## Finding the strain along [010] under uniaxial stress that gives HfTiO4 (Pmmm) a chosen volume per atom

Using VASP with r2SCAN, we search for the strain along [010] under uniaxial stress at which HfTiO4 (Pmmm) reaches a volume per atom of 11.545 Å³, within 0.010 Å³. Calculations are available only at the following settings: -1.5, -0.75, 0, +0.75 and +1.5 %.

We start at +1.5 % and obtain 11.605 Å³.

The value so far is too high. Since stretching a crystal usually gives it more volume, the next setting should lie on the side this indicates, so we try 0 %. It gives 11.476 Å³.

From a straight line through the two most recent results, the target lies at about +0.80 %. So the next run is at +0.75 %, the nearest available setting. It gives 11.540 Å³.

This is within the tolerance of the target, so the search ends here.

The runs described above are set out in the next table, in the same order in which they were carried out.

| strain (%) | volume per atom (Å³) |
|---|---|
| 1.5 | 11.605 |
| 0 | 11.476 |
| 0.75 | 11.540 |